### Finding the biaxial strain in the (001) plane that gives TaNbGa6 (P4/mmm) the wanted density

The task is to determine the biaxial strain in the (001) plane that brings the density of TaNbGa6 (P4/mmm) to 8.726 g/cm³ ± 0.030 g/cm³, by calculations with PET-OMat-S in UPET. Results can be obtained at -1.5, 0, +1.5 and +3 %, but not at intermediate settings.

A first calculation at 0 % yields 8.944 g/cm³.

It is established that stretching a crystal usually lowers its density. With the value so far too high, the search continues at +1.5 %. The result is 8.736 g/cm³. The target was 8.726 g/cm³. This result is within the tolerance, so no further run is needed.